This search varies the strain along [1-100] under uniaxial stress for BaSrMn2O6 (P-6m2). The target is a volume per atom of 13.55 Å³, give or take 0.02 Å³. The calculations use PBE in VASP. The runs are limited to -2.4, -1.2, 0, +1.2 and +2.4 %.

The search begins with a run at 0 %, which gives 13.46 Å³.
The current value is too low. The next setting follows from physics, because stretching a crystal usually gives it more volume. We choose +1.2 %. It yields 13.55 Å³.
This is within the tolerance of the target, 13.55 Å³. The search ends here, after two runs.